## Target volume per atom for Ni3IrSi4 (Cc): search over strain along [001] under uniaxial stress

At which strain along [001] under uniaxial stress does the volume per atom of Ni3IrSi4 (Cc) come to 12.67 Å³, within 0.01 Å³? Calculations with r2SCAN in VASP are used to answer this. Calculations are available only at the following settings: -0.8, 0, +0.8 and +1.6 %.

A first calculation at 0 % gives 12.59 Å³. It is known that stretching a crystal usually gives it more volume. As the value was too low, the search moved to +0.8 %, and the result was 12.64 Å³. A linear estimate based on the last two runs points to about +1.28 %, and the nearest available setting, +1.6 %, yields 12.67 Å³. The deviation from the target is within the tolerance. The search therefore ends.